## Finding the right ionisation energy among films that contain potassium

We look for an ionisation energy of 3.09 eV, within 0.20 eV, among 16 films that contain potassium. The ionisation energy is calculated with PBEsol in Quantum ESPRESSO, one candidate at a time. First, the band gap of every candidate. Earlier calculations give these values:

| candidate | crystal structure | film | band gap (eV) |
|---|---|---|---|
| RbKPtC2(11-20) | – | 10 Å, Rb at the surface | 0.7 |
| K3Ca3C3S2O7F3(11-20) | – | 8 Å, S at the surface | 3.4 |
| CsKS(110) | half-Heusler | 5.5 Å | 1.8 |
| KIO3(010) | P2_1/m | 6.4 Å | 4.0 |
| KAgO2(010) | P2_1/c | 3.7 Å | 1.3 |
| KY2AgO4(010) | C2/m | 5.1 Å | 1.2 |
| K2SiF6(110) | Fm-3m | 11.5 Å | 7.0 |
| KMgAs(11-20) | P6_3mc | 8.9 Å | 0.6 |
| CsKH2(001) | – | 11 Å, Cs at the surface | 1.4 |
| KSbO3(11-20) | R-3 | 5.4 Å | 2.5 |
| KLaC2O6(100) | Pmn2_1 | 5.1 Å | 3.6 |
| KCl(001) | rock salt | 12.5 Å | 5.0 |
| KCaCO3F(11-20) | P-6m2 | 5.1 Å | 4.1 |
| KNaI2(11-20) | R-3m | 9.4 Å | 3.4 |
| KTiSe2(11-20) | R3m | 3.7 Å | 0.3 |
| KMg3Tl2Bi3(100) | – | 7 Å, Tl at the surface | 0.2 |

Earlier results for films that contain potassium show that those with a larger band gap mostly have a higher ionisation energy. We use this to guide the choice. First up is KMgAs(11-20), with an ionisation energy of 2.68 eV. That is too low. So next we pick a crystal with a larger band gap: KY2AgO4(010), at 1.2 eV. It gives 3.25 eV. The search is over after two runs: this crystal is the one we were looking for.